### Finding the biaxial strain in the (001) plane that gives HfN (rock salt) a chosen phonon-limited resistivity at 300 K

Using PBEsol in the unnamed plane-wave code, we look for the biaxial strain in the (001) plane that brings the phonon-limited resistivity at 300 K of HfN (rock salt) to 13.93 μΩ cm, within 0.30 μΩ cm. You may choose only among 0, +1, +2 and +3 %, since no other settings can be run.

A first calculation at +3 % yields 14.82 μΩ cm. The first run used a setting at one end of the range, and its value came out too high. Only settings on one side remain, so the next run uses +1 %. It gives 12.06 μΩ cm. Following a straight line through the last two points, the target should lie near +2.4 %. So the next run is at +2 %, the closest setting, and gives 13.25 μΩ cm. Neither +2 % nor +3 % gives a result within the tolerance, although 13.93 μΩ cm lies between their results and no setting exists between them. Of the two, +2 % is closer, with 13.25 μΩ cm. If we draw a straight line between the two results, it meets the target at about +2.4 %.